Calculations with PBE+D3(BJ) in GPAW 26.7.0 determine the strain along [11-20] under uniaxial stress at which WMo2S6 (P3m1) has a minimum direct gap of 1.46 eV, to within 0.01 eV. Runs are available only at -2, -1, 0, +1 and +2 %.

At 0 % the result is 1.54 eV. Since the value is too high and a single run gives no direction, the next run is at -1 %. Result: 1.59 eV.

A straight line through the last two runs reaches the target at about +1.6 %. The nearest available setting, +2 %, gives 1.46 eV. The result lies within tolerance. Total: three runs.